**Dependence of the mean nearest-neighbour distance of SiGe3O8 (P2) on biaxial strain in the (100) plane**

This section determines the biaxial strain in the (100) plane at which the mean nearest-neighbour distance of SiGe3O8 (P2) reaches 1.7919 Å, within 0.0006 Å, using rigid-ion Morse calculations in LAMMPS. Calculations are available only at the settings -2.25, -1.5, -0.75 and 0 %.

Starting at 0 %, the calculation returns 1.8037 Å.
The value obtained so far is too high. Since stretching a crystal usually moves its atoms apart, the next run uses -1.5 %, which gives 1.7959 Å.
By a linear estimate through the last two points, the target lies at about -2.27 %. The next run therefore uses -2.25 % and gives 1.7916 Å.
The target of 1.7919 Å is thereby met within the tolerance, and the search ends after three runs.